### Crystals of space group R3 screened for a target minimum direct gap

The goal is a minimum direct gap of 2.15 eV, within 0.20 eV, and the candidates are 17 crystals of space group R3. Calculations with PBE0@PBE in GPAW are done for one candidate at a time. The calculations were performed on crystal structures previously relaxed with PBE.

For each candidate, the mean atomic mass is already known and is given in the following table.

\begin{tabular}{lr}
\hline
candidate & mean atomic mass (u) \\
\hline
ZnHgSn2O6 & 60 \\
SrAl2SnO6 & 36 \\
Mg2HfGeO6 & 40 \\
Ge3Sn3N8 & 49 \\
GaIn3O6 & 51 \\
Mg2SiGeO6 & 25 \\
ZnCdSn2O6 & 51 \\
Li2NbBiO6 & 41 \\
Li2TaNbS6 & 48 \\
Li2NbAsO6 & 28 \\
AlGa5N6 & 38 \\
Li2NbPO6 & 23 \\
Li2NbSbO6 & 32 \\
GaIn2BiSe6 & 98 \\
Ga2InN3 & 49 \\
Al3GaO6 & 25 \\
NaLiNb2O6 & 31 \\
\hline
\end{tabular}

Among crystals of space group R3, a higher mean atomic mass has mostly gone together with a smaller minimum direct gap in earlier results, and the search uses this to choose the next candidate. The first candidate is ZnHgSn2O6, and its minimum direct gap comes out at 2.74 eV. That is too high. A candidate with a higher mean atomic mass is needed, so GaIn2BiSe6 (98 u) comes next and gives 2.10 eV. This is the crystal the search was looking for.